Crystals that contain tin: picking a crystal with the desired band gap

The target is a band gap of 1.476 eV, with a tolerance of 0.060 eV, among 10 crystals that contain tin. Each candidate is calculated separately with RPBE in VASP. The crystal structures were relaxed with r2SCAN beforehand, and these calculations use those geometries.

The mean atomic mass is already known for every candidate and is listed below.

| candidate | mean atomic mass (u) |
|---|---|
| CsRbSnI5F (Imm2) | 110 |
| In2Cu9Sn (P-3m1) | 77 |
| In2Ag9Sn (P-3m1) | 110 |
| In2Au9Sn (P-3m1) | 177 |
| GeSnO4 (I-4m2) | 43 |
| Ge3SnSe4 (C2/m) | 82 |
| In2Pd9Sn (P-3m1) | 109 |
| Cu2ZnSnS4 (I-4) | 55 |
| Zn2CdSn3Se3S3 (P31m) | 78 |
| SnSiO4 (C222_1) | 35 |

Earlier results for crystals that contain tin show that those with a higher mean atomic mass mostly have a smaller band gap. That guides the choice of the next candidate.

I started with In2Au9Sn and got a band gap of 0.000 eV. Too low. The next candidate is CsRbSnI5F, whose mean atomic mass is lower at 110 u, and it gives 0.794 eV. Drawing a straight line through the last two results gives a mean atomic mass of roughly 52 u. The closest remaining match is Cu2ZnSnS4 at 55 u, with a result of 0.292 eV. The result for Cu2ZnSnS4 moved away from the target, against the rule of thumb, so the mean atomic mass is not all that matters here. The search goes on. To bring the value up, the next candidate has a lower mean atomic mass: SnSiO4 (35 u). The result is 3.264 eV. A straight line through the last two results puts the target at a mean atomic mass of about 47 u. Of the remaining candidates, GeSnO4 comes closest with 43 u, and it gives 1.476 eV. This is close enough to 1.476 eV, and the search ends here after five runs.